This section looks for the biaxial strain in the (001) plane at which Mo4Se7S (Pm) has a band gap of 0.854 eV. A deviation of 0.030 eV is allowed. The calculations use LDA in SIESTA. The atomic positions and cells were relaxed with r2SCAN+D3(BJ) beforehand. We were limited to runs at -3, -1.5, 0, +1.5 and +3 %.

The first run, at -3 %, gives 0.920 eV.

A value above the target at the end of the range leaves only one direction open. The run with -1.5 % comes next and gives 0.850 eV. This value is close enough to 0.854 eV. No further runs are needed.